**Selecting from crystals that contain selenium by effective electron mass**

I wanted to find which of 8 crystals that contain selenium has an effective electron mass of 1.4 mₑ, within 0.1 mₑ, calculating the effective electron mass for one candidate at a time with optB88-vdW in VASP. Before these calculations, I relaxed all structures with r2SCAN. The table below gives the minimum direct gap of each candidate, taken from earlier calculations.

\begin{tabular}{lrr}
\hline
candidate & structure & minimum direct gap (eV) \\
\hline
Mg2HgSe2S & Cmc2\_1 & 1.5 \\
Y2Se3 & Immm & 1.8 \\
Mg2PbSe2S & Cmc2\_1 & 2.4 \\
ZrHf2SnSe8 & I-42m & 0.8 \\
K3NaSe2O6 & P-3 & 4.7 \\
ZrHfSe4 & P2\_1/m & 0.8 \\
MgZnCd2Se4 & Cm & 1.0 \\
Sc2AlGaSe6 & Cm & 0.5 \\
\hline
\end{tabular}

Earlier results for crystals that contain selenium show that those with a larger minimum direct gap mostly have a larger effective electron mass. I use this to guide the choice.

1. I began with ZrHf2SnSe8, whose effective electron mass I calculated as 0.6 mₑ.
2. The result is below the target. Next came Mg2PbSe2S, with a larger minimum direct gap of 2.4 eV, which gave 1.0 mₑ.
3. Since the value falls short of the target, I took K3NaSe2O6, whose minimum direct gap is larger at 4.7 eV. The result was 1.4 mₑ.

That matches the target of 1.4 mₑ within the tolerance, so this is the crystal I was after.